Among 16 films with (100) faces, we seek one with an ionisation energy of 5.561 eV (within 0.070 eV). Candidates are calculated singly, with PBE in GPAW, until one meets this. The table below lists the band gap of each candidate, taken from earlier calculations.

| candidate | crystal structure | film | band gap (eV) |
|---|---|---|---|
| In2AsP(100) | Pmn2_1 | 6.4 Å | 0.628 |
| GeSn(100) | Pmm2 | 11.0 Å, H-capped | 0.297 |
| Ba3SrBi2(100) | Immm | 10.6 Å | 0.171 |
| Zn4CdTe4S(100) | Imm2 | 8.7 Å | 1.778 |
| SiGe5(100) | I-4m2 | 8.1 Å, H-capped | 1.029 |
| GaTlTeSe(100) | P4/mbm | 8.5 Å | 0.787 |
| SrCdGeTe4(100) | P-42m | 4.2 Å | 1.281 |
| In2AsN(100) | Pmn2_1 | 7.8 Å | 0.725 |
| ZnSiN2(100) | Pna2_1 | 7.9 Å | 2.007 |
| KLi2PS4(100) | I-42m | 13.0 Å | 2.463 |
| Si2Ge(100) | I-4m2 | 7.9 Å, H-capped | 1.210 |
| Al5AsP4(100) | I-4 | 13.2 Å | 0.479 |
| K2S3(100) | Cmc2_1 | 14.7 Å | 1.293 |
| Zn3SO2(100) | Imm2 | 3.5 Å | 2.510 |
| Bi2Se3(100) | Pnma | 5.8 Å | 1.018 |
| MgTaNbO6(100) | P4_2nm | 9.5 Å | 2.877 |

Within films with (100) faces, earlier calculations suggest that a larger band gap usually comes with a higher ionisation energy. That tendency guides which candidate is tried next.

First, KLi2PS4(100) is calculated, giving 5.824 eV.

As the result lies above the target, the next choice is ZnSiN2(100), with a smaller band gap of 2.007 eV. It gives 5.560 eV.

This crystal meets the requirement, and the search is complete.